# Selecting from crystals that contain hafnium by band gap

The goal is a band gap of 1.25 eV, within 0.30 eV. We test 10 crystals that contain hafnium one by one, using DD-PBE0 in the unnamed code. The crystal structures were relaxed with r2SCAN beforehand.

The table lists the mean atomic mass of each candidate, which is already known.

| candidate | structure | mean atomic mass (u) |
|---|---|---|
| Hf2SiGeO8 | I-4m2 | 48.81 |
| HfO2 | rutile | 70.16 |
| Hf3SiO8 | Immm | 57.63 |
| HfRhP | half-Heusler | 104.12 |
| HfSiO4 | I4_1/amd | 45.10 |
| HfSiO4 | I4_1md | 45.10 |
| HfRhBi | half-Heusler | 163.46 |
| HfRhSb | half-Heusler | 134.39 |
| HfGeO4 | I4_1/amd | 52.52 |
| HfSi3O8 | Immm | 32.56 |

The choice follows a trend from earlier results for crystals that contain hafnium: where the mean atomic mass is higher, the band gap is mostly smaller. First, HfRhBi: the band gap is 0.45 eV. Below the target, the search moves to a lower mean atomic mass and takes HfRhSb (134.39 u). This gives 1.41 eV. This crystal is the one sought, and the search stops.